# Searching crystals that contain germanium for a target maximum zone-centre phonon frequency without LO shift

Sought: a crystal among 11 crystals that contain germanium with a maximum zone-centre phonon frequency without LO shift of 748.9 cm⁻¹, to within 20.0 cm⁻¹. Calculations use GFN1-xTB in tblite 0.8.0, one candidate after another.

The following values of mean nearest-neighbour distance for the candidates come from earlier calculations.

```
candidate   structure  mean nearest-neighbour distance (Å)
Si2GeSn         P-4m2                                 2.50
Si4Ge3C3         Imm2                                 2.12
Si4Ge5Sn         Imm2                                 2.46
Si3Ge3PbC        P3m1                                 2.28
SiGeSn2            Pm                                 2.52
Si2Ge3Sn         C222                                 2.48
Si3Ge            P2/m                                 2.43
Si5GeSn2          R3m                                 2.45
SiGe2Sn3         P3m1                                 2.62
SiGe7            Amm2                                 2.49
Si5Ge3SnC3       P3m1                                 2.11
```

Within crystals that contain germanium, mean nearest-neighbour distance and maximum zone-centre phonon frequency without LO shift mostly move in opposite directions in earlier results, with a larger mean nearest-neighbour distance giving a lower maximum zone-centre phonon frequency without LO shift. This guides which candidate comes next. The first candidate is Si4Ge5Sn, and its maximum zone-centre phonon frequency without LO shift comes out as 348.2 cm⁻¹. That is too low, so a crystal with a smaller mean nearest-neighbour distance comes next: Si5Ge3SnC3, with 2.11 Å. It gives 761.8 cm⁻¹. This crystal is the one that was looked for, so the search ends here.